Using SevenNet-l3i5 in SevenNet 0.13.0, the elastic constant C11 is calculated for candidates from 16 crystals that contain cadmium in turn until one lies within 8.00 GPa of 162.95 GPa.

The formation energy of each candidate is known from earlier calculations and is listed below.

| candidate | formation energy (eV/atom) |
|---|---|
| Ga2Cd4O7 (P6_3/mmc) | -1.22 |
| Ga3InCd2O8 (R-3m) | -1.58 |
| LiDy4Cd2Re (R-3m) | -0.08 |
| ZnCd2F6 (P-3m1) | -2.21 |
| RbKCd2F6 (Fm-3m) | -2.49 |
| Mg2Cd2SeS3 (P3m1) | -1.00 |
| CdPbO3 (R32) | -0.95 |
| ZnCd2Pt (P4/mmm) | -0.18 |
| TiCd2SiO6 (P4/mmm) | -1.96 |
| CdCuO2 (P4/mmm) | -0.69 |
| GaInCdSe4 (I-4) | -0.61 |
| CdPd (CsCl type) | -0.40 |
| LaCdCuAu (F-43m) | -0.43 |
| Cd4SiSnO8 (F-43m) | -1.45 |
| Ca2ZnCdS4 (P4/mmm) | -1.27 |
| Cr2CdS4 (spinel) | -0.72 |

The candidates are crystals that contain cadmium. For such crystals that contain cadmium, earlier results link a higher formation energy with a lower elastic constant C11 in most cases. The choice relies on this link. Starting with Mg2Cd2SeS3, the result is 73.74 GPa. The result is too low, so the next candidate has a lower formation energy: TiCd2SiO6, at -1.96 eV/atom. It gives 350.06 GPa. On a linear estimate, the target corresponds to a formation energy of about -1.31 eV/atom. Among the candidates not yet tried, Ca2ZnCdS4 is closest with -1.27 eV/atom. Its result is 114.38 GPa. Joining the two most recent results by a straight line indicates a formation energy of about -1.41 eV/atom. Among those left, Cd4SiSnO8 (-1.45 eV/atom) lies nearest and gives 167.61 GPa. This crystal is the one that was looked for, and the search ends here.